Adjustment of biaxial strain in the (010) plane for a prescribed minimum direct gap of MgAl2O4 (Imma)

Sought: the biaxial strain in the (010) plane that gives MgAl2O4 (Imma) a minimum direct gap of 7.148 eV, within 0.030 eV. All runs were made with PBE0@PBE in GPAW 26.7.0. The structures used here were obtained beforehand by relaxation with PBE. No settings other than -1.2, 0, +1.2 and +2.4 % were considered in the calculations.

The first run, at 0 %, gives 7.059 eV. The result lies below the target. To find the direction, a second run is performed at +1.2 %, which yields 6.906 eV. The last two runs, joined by a straight line, place the target at about -0.7 %. At -1.2 %, the nearest setting available, 7.197 eV is obtained. Between the neighbouring settings -1.2 % and 0 % the result passes through the target 7.148 eV, but neither setting gives a value within the tolerance. A straight line through the two results meets the target at about -0.8 %. The closer setting is -1.2 %, with 7.197 eV.